Using PBEsol in VASP, we searched for the biaxial strain in the (110) plane at which the density of Hf2Ti3CN4 (I4mm) came to 9.550 g/cm³, within 0.020 g/cm³. Because runs were possible at -3, -2, -1 and 0 % only, the search was restricted to this set of settings.

At 0 %, the first calculation gave 9.110 g/cm³.
At this point the value was too low. From physics, stretching a crystal usually lowers its density. Following this, -1 % was run next and gave 9.258 g/cm³.
The last two runs, joined by a straight line, pointed to about -3.0 %. Since the nearest available setting was -3 %, the run was made there. It gave 9.563 g/cm³.
This met the target of 9.550 g/cm³ within the tolerance, so the search was complete.